Calculations with PBEsol in Quantum ESPRESSO locate the biaxial strain in the (0001) plane at which the volume per atom of LaRu3Si2 (P6/mmm) comes to 16.08 Å³, accepting a deviation of 0.02 Å³. We compute this quantity only at -2.4, -1.6, -0.8 and 0 %.

We start at 0 % and obtain 16.32 Å³.

Because stretching a crystal usually gives it more volume and the present value is too high, we choose −1.6 % as the next setting. It gives 16.08 Å³.

This result lies within the tolerance, and the search ends.